# Screening crystals with the Heusler structure by Young's modulus

To find which of 12 crystals with the Heusler structure reaches a Young's modulus of 116.6 GPa (within 8.0 GPa), I calculated candidates one after the other using PBEsol in GPAW 26.7.0.

The table below collects the mean nearest-neighbour distance of the candidates from earlier calculations.

```
candidate  mean nearest-neighbour distance (Å)
MnGaNi2                                   2.48
Mg2CdCu                                   2.84
KGa2In                                    3.11
FeRu2Sn                                   2.66
Ca2LiGa                                   3.21
MnGaCo2                                   2.45
LiPd2Sb                                   2.72
Ca2LiIn                                   3.30
Ca2LiTl                                   3.30
LiIn2Ir                                   2.79
LiGa2Pt                                   2.64
Al2CoRu                                   2.52
```

Among crystals with the Heusler structure, a larger mean nearest-neighbour distance has mostly gone with a lower Young's modulus in earlier results. That steered which candidate I picked next. First up was Ca2LiGa, with a result of 54.6 GPa. To bring the value up, I chose KGa2In, with a smaller mean nearest-neighbour distance of 3.11 Å, and it gave 28.7 GPa. That moved away from the target. So for KGa2In the mean nearest-neighbour distance alone doesn't decide it. To bring the value up, I chose Mg2CdCu, with a smaller mean nearest-neighbour distance of 2.84 Å, and it gave 63.9 GPa. That is too low, so the next candidate needed a smaller mean nearest-neighbour distance: FeRu2Sn, with 2.66 Å. It gave 252.8 GPa. Going by a straight line through the last two results, a mean nearest-neighbour distance of about 2.79 Å should hit the target. That made LiIn2Ir, with 2.79 Å, the next choice, and it gave 117.2 GPa. Since this is within the tolerance, this crystal is the answer, found after five runs.